The task here is to find the pressure at which KAg2PS4 (I-42m) has a mean nearest-neighbour distance of 2.3117 Å, allowing 0.0020 Å either way. The calculations use PET-MAD-S 1.6 in UPET 0.3.1. I can only run the calculation at the following settings: 0, 2, 4 and 6 GPa.

I begin at 0 GPa, which gives 2.3314 Å. My result is too high at this point. Since pressure usually brings the atoms closer together, the next setting should be 4 GPa. It gives 2.2976 Å. If I draw a straight line through the last two results, it meets the target near 2.3 GPa. I run the closest available setting, 2 GPa, and obtain 2.3131 Å. This is within the tolerance, so the search ends here.